### Setting biaxial strain in the (100) plane so that Al3Ga3In2N8 (Pm) has the wanted density

At which biaxial strain in the (100) plane does the density of Al3Ga3In2N8 (Pm) reach 5.418 g/cm³, within 0.006 g/cm³? We answer this with PET-OMAD-S calculations in UPET. Only the settings -1, -0.5, 0, +0.5 and +1 % are available, so the search is limited to these values.

First setting: 0 %. Result: 5.464 g/cm³. So far the result is too high. We know that stretching a crystal usually lowers its density, so the next run uses +0.5 %. It gives 5.434 g/cm³. The linear estimate from the last two runs puts the target near +0.77 %. We run at +1 %, the closest setting available, and get 5.404 g/cm³. Neither +0.5 % nor +1 % gives a result within the tolerance, although the target of 5.418 g/cm³ lies between them and they are neighbours. The better of the two is +1 % with 5.404 g/cm³. A straight line through both results crosses the target near +0.77 %.

For reference, here are all the runs from this search, in the order they were carried out:

```
strain (%)  density (g/cm³)
0                     5.464
0.5                   5.434
1                     5.404
```